Our goal is a surface energy of 0.793 J/m², within 0.020 J/m², among 11 films that contain magnesium. We run PET-OMAD-S in UPET on one candidate at a time. Earlier calculations give the mean nearest-neighbour distance for each of the candidates, as listed below.

| candidate | crystal structure | film | mean nearest-neighbour distance (Å) |
|---|---|---|---|
| MgPb3(11-20) | P-6m2 | 3.5 Å | 3.16 |
| MgHfIn2O6(11-20) | P-3m1 | 3.5 Å | 2.03 |
| Mg4TeSe3(11-20) | R3m | 8.7 Å | 2.55 |
| Mg5In(10-10) | P-62m | 19.2 Å | 3.12 |
| MgCdTe2(11-20) | R3m | 13.9 Å | 2.76 |
| CaMgTe2(11-20) | P3m1 | 7.1 Å | 2.80 |
| BaMg2P2(11-20) | P-3m1 | 11.0 Å | 2.68 |
| MgPb(100) | C2/m | 5.5 Å | 3.12 |
| MgBe2As2(11-20) | P-3m1 | 11.3 Å | 2.34 |
| MgSc2GeO6(010) | P2_1/c | 5.3 Å | 1.89 |
| MgSnAs2(11-20) | R3m | 6.5 Å | 2.56 |

Among films that contain magnesium, a larger mean nearest-neighbour distance mostly goes with a lower surface energy, according to earlier results. That helps us decide which candidate to try.

First we calculate MgPb3(11-20) and get 0.462 J/m². Since the result is too low, the next candidate should have a smaller mean nearest-neighbour distance. We take BaMg2P2(11-20) (2.68 Å) and get 0.791 J/m². This is the one we were looking for, found after two runs.